Target: a mean nearest-neighbour distance of 2.6320 Å for PtRu5 (Pmmn), within 0.0010 Å. The setting to vary is the biaxial strain in the (001) plane. All runs use PBEsol in SIESTA 5.4.2. The search is limited to -0.75, 0, +0.75 and +1.5 %. Runs cannot be made at any other setting.

The opening run uses +1.5 %. It yields 2.6390 Å. So far the result is too high. Since stretching a crystal usually moves its atoms apart, the search moves to 0 %. That run gives 2.6210 Å. The last two runs define a straight line. It meets the target near +0.92 %. The run is made at +0.75 %, the nearest setting, and gives 2.6322 Å. This is within the tolerance. The search ends.